Calculations with r2SCAN+rVV10+SOC in the unnamed plane-wave code are used to find which of 8 crystals that contain silicon has a density of states near the Fermi level of 0.321 states/eV per atom to within 0.003 states/eV per atom, treating one candidate at a time.

For each candidate, the mean nearest-neighbour distance has already been calculated. The values are as follows.

| candidate | structure | mean nearest-neighbour distance (Å) |
|---|---|---|
| NiIrSi2 | Pmm2 | 2.3523 |
| NiPdSi2 | Pmm2 | 2.3511 |
| Si2Sn3C3 | P3m1 | 2.0967 |
| WSiC2 | P6_3mc | 1.9269 |
| NbSiC2 | P6_3mc | 1.9567 |
| SiGe | Iba2 | 2.3678 |
| BaSi2 | CdI2 type | 2.7211 |
| MoSiC2 | P6_3mc | 1.9264 |

For crystals that contain silicon, the density of states near the Fermi level is mostly lower where the mean nearest-neighbour distance is larger, according to earlier results. This relation informs the selection.

For BaSi2, the first candidate, the result is 0.299 states/eV per atom. The result lies below the target. Moving to a smaller mean nearest-neighbour distance, the next candidate is SiGe (2.3678 Å), which gives 0.082 states/eV per atom. Contrary to the rule of thumb, the calculation for SiGe moved the result away from the target. The mean nearest-neighbour distance is thus not all that matters, and further candidates are examined. Since the value falls short of the target, the next candidate should have a smaller mean nearest-neighbour distance. The calculation for WSiC2, whose mean nearest-neighbour distance is 1.9269 Å, gives 0.321 states/eV per atom. This satisfies the tolerance, so the crystal is the one sought. The search required three runs in total.